The goal here is to find, among 11 films that contain gallium, a crystal with an electron affinity of 4.084 eV, within 0.040 eV. Each candidate is calculated separately with r2SCAN in GPAW 26.7.0. The structures used here come from an earlier relaxation with PBE, not with the method of the present calculations. The table below collects the band gap of the candidates, taken from earlier calculations.

| candidate | crystal structure | film | band gap (eV) |
|---|---|---|---|
| GaAs(110) | zinc blende | 10.2 Å | 1.134 |
| AlGaAsN(11-20) | P3m1 | 3.6 Å | 2.618 |
| AlGaSbP(11-20) | R3m | 8.3 Å | 1.206 |
| GaCuPCl(11-20) | R3m | 7.7 Å | 2.056 |
| Al4GaP5(100) | I-4 | 13.1 Å | 1.116 |
| GaCuTe2(110) | I-42d | 4.3 Å | 1.399 |
| AgGaS2(110) | I-42d | 10.2 Å | 1.941 |
| GaInAs2(11-20) | P3m1 | 6.3 Å | 1.121 |
| Al3GaAs3P(010) | Cm | 6.0 Å | 0.634 |
| Ga3As2P(010) | Imm2 | 12.0 Å | 1.339 |
| Al2GaAs3(100) | Imm2 | 10.2 Å | 1.144 |

The choice of candidate is guided by earlier results for films that contain gallium, in which a larger band gap mostly came with a smaller electron affinity.

A first calculation for GaCuPCl(11-20) gives 3.563 eV.

The value falls short of the target, so we go to a smaller band gap. For GaCuTe2(110) (band gap 1.399 eV), the result is 3.760 eV.

That is too low. Moving to a smaller band gap, we take Al4GaP5(100), whose band gap is 1.116 eV. Its result is 4.676 eV.

Drawing a straight line through the previous two points, the target should be near a band gap of 1.299 eV. The nearest remaining candidate is Ga3As2P(010), at 1.339 eV, which gives 3.955 eV.

From a linear estimate, a band gap of about 1.299 eV should hit the target. Of the remaining crystals, AlGaSbP(11-20) is closest at 1.206 eV, and its result is 4.055 eV.

This crystal is the one we were looking for, so the search ends after five runs.